We want the pressure that brings the minimum optical phonon frequency of GaAl3N4 (Pm-3m) to 166 cm⁻¹, allowing 1 cm⁻¹ either way. Calculations with PBEsol in CP2K 2026.2 settle this. The settings we can compute are limited to 0, 4, 8 and 16 GPa.

The first run, at 0 GPa, gives 163 cm⁻¹. A first run at the outermost setting gave a value that was too low. The only way to go from there is toward the other end, so we tried 8 GPa next and got 176 cm⁻¹.

The results at 0 GPa and 8 GPa bracket the target. We pick 4 GPa, between the two, and get 170 cm⁻¹. No available setting meets the target. The neighbouring settings 0 GPa and 4 GPa bracket 166 cm⁻¹, yet both miss the tolerance. Of the two, 0 GPa comes closest at 163 cm⁻¹, and linear interpolation puts the target at about 1.7 GPa.